# Target band gap: a search among crystals of four elements

Which of 12 crystals of four elements has a band gap of 1.35 eV, within 0.07 eV? The band gap is calculated for one candidate at a time, with PBEsol in GPAW.

The following table gives the formation energy of each candidate. All values come from earlier calculations.

| candidate | structure | formation energy (eV/atom) |
|---|---|---|
| TaNb3AsP3 | Pmm2 | -0.9986 |
| CoPd2PtSi4 | Pm | -0.6475 |
| SiSnPb2O6 | R-3 | -1.6949 |
| Cs2CuSbBr6 | P4/mmm | -1.1437 |
| LuZrTaV | Pmm2 | 0.3686 |
| Mg6Te2SeS3 | P3m1 | -1.1482 |
| Ba2ZrTiO6 | Fm-3m | -3.2859 |
| HfSi2GeO8 | Pmmm | -2.4853 |
| ZnSiSbP | I2_12_12_1 | -0.0664 |
| Sb4Se3SI4 | Pm | -0.4219 |
| ZrTiGe2O6 | Fm-3m | -2.0799 |
| HfTa3NbC5 | Cm | -0.2178 |

Guide for this search: among crystals of four elements, those with a higher formation energy mostly have a smaller band gap. This comes from earlier results.

1. First: LuZrTaV. Result: 0.00 eV.
2. Too low. So the next pick has a lower formation energy. Mg6Te2SeS3, with -1.1482 eV/atom, gives 1.38 eV.

This is the crystal that was looked for. The search ends here.